# Tuning the mean nearest-neighbour distance of V (bcc) through the share of V replaced by W

At which share of V replaced by W does the mean nearest-neighbour distance of V (bcc) reach 2.6451 Å, within 0.0080 Å? Calculations with PW91 in SIESTA are used to find out. Calculations are available only at 0, 25, 50, 75 and 100 %.

The search begins at 50 %, which gives 2.6747 Å. A second point is needed, as the first is too high and says nothing about the trend. At 100 % the value is 2.7632 Å. The last two runs, joined by a straight line, meet the target near 33 %. Of the available settings, 25 % is closest. It gives 2.6425 Å. The search ends here, after three runs. The result is within the tolerance.